We search among 8 crystals that contain gold for one with a density of 12.33 g/cm³ within 0.30 g/cm³, computing one candidate after the other with r2SCAN in GPAW.

For each candidate, the mean atomic mass is already known:

| candidate | structure | mean atomic mass (u) |
|---|---|---|
| LaAu2 | P6/mmm | 178 |
| Au4Br2N3Cl | C2 | 103 |
| InAu2 | C2/m | 170 |
| LuAuGe | P6_3mc | 148 |
| Cs3AuSe | P6_3/mmc | 135 |
| Zr2Au | I4/mmm | 126 |
| ScAuC | P6_3mc | 85 |
| CaLaAuSi3 | Amm2 | 77 |

Earlier results for crystals that contain gold show that those with a higher mean atomic mass mostly have a higher density. We use this to guide the choice. Cs3AuSe comes first. Its density is 4.04 g/cm³. Too low, so we turn to a higher mean atomic mass and pick LaAu2 (178 u). The result is 12.03 g/cm³. With this the target 12.33 g/cm³ is reached, and this crystal is our answer. The search uses two runs.